## Tuning the maximum zone-centre phonon frequency without LO shift of GaIn2P3 (I-4m2) through the biaxial strain in the (001) plane

Our aim is to find the biaxial strain in the (001) plane at which GaIn2P3 (I-4m2) has a maximum zone-centre phonon frequency without LO shift of 352.6 cm⁻¹, within 0.8 cm⁻¹. To this end we carry out a series of PBEsol calculations in VASP. In answering this, we are restricted to the settings at which a run can be made, namely -3, -2, -1 and 0 %.

The search opens with a run at 0 %, which gives 341.7 cm⁻¹. The first run was made at one end of the range of settings, and its value came out too low. Only settings on one side of it are left to try, so we turn next to -2 %, which gives 353.0 cm⁻¹. That falls within the tolerance, so no further runs are needed, and the search is complete after two runs.